To find the share of Ga replaced by Al at which the band gap of Ga3In3Se4S2 (Cm) comes to 1.007 eV (within 0.030 eV), I did a series of PBE+D3(BJ) calculations with VASP. The setup allows runs at 0, 33.3, 66.7 and 100 %, but not at any other setting.

The run at 0 % came first, with 0.543 eV.

Because the starting run was at the edge of the settings and fell short, the candidates narrowed to one side. Running 66.7 % gave 0.997 eV. This lands close enough to the target of 1.007 eV, and the search ended after two runs.